**Finding a match for a given electronic permittivity in crystals of four elements**

There are 10 crystals of four elements. We need one with an electronic permittivity of 3.464 within 0.200. Each candidate is run separately with PBEsol in the unnamed plane-wave code. From earlier calculations, the band gap of every candidate is known. It is listed below.

```
candidate     structure  band gap (eV)
Mg2BeCd2Te5         R3m            1.4
Al4CdAs4Se          R3m            1.4
RbKBi2F8           P2/m            4.6
Na3Li3CdBr8        C2/m            3.3
La2C2SO              Cm            2.0
CaAlAsO          P6_3mc            2.0
AlAgSeS      I2_12_12_1            1.5
Ba3Zr2PbO9        P-3m1            2.9
NaLiAg2Cl4         Pmm2            1.9
MgCdSeS              Cm            1.5
```

The choice follows a trend seen in earlier results. For crystals of four elements, those with a larger band gap mostly have a lower electronic permittivity.

Start: CaAlAsO, with an electronic permittivity of 6.595. Too high. Next is a crystal with a larger band gap: Na3Li3CdBr8, at 3.3 eV. It gives 3.349. This is the crystal that was looked for. The search ends after two runs.